WSe2 (P6_3/mmc): finding the biaxial strain in the (0001) plane that gives the wanted in-plane stress

The task: find the biaxial strain in the (0001) plane at which WSe2 (P6_3/mmc) has an in-plane stress of -2.05 GPa, within 0.40 GPa. We use LDA in GPAW 26.7.0 for each run. Pick from -1.6, -0.8, +0.8 and +1.6 %. Those are the only settings we can run.

The first try is at -1.6 %, and it gives -4.22 GPa.
The last value was too low. Since more stretching needs more tensile stress, the right move is toward +0.8 %. The result there is 1.92 GPa.
Using a straight line through the last two runs, we expect the target near -0.75 %. The closest setting is -0.8 %, and it gives -2.04 GPa.
This is close enough to the target of -2.05 GPa, and we stop after three runs.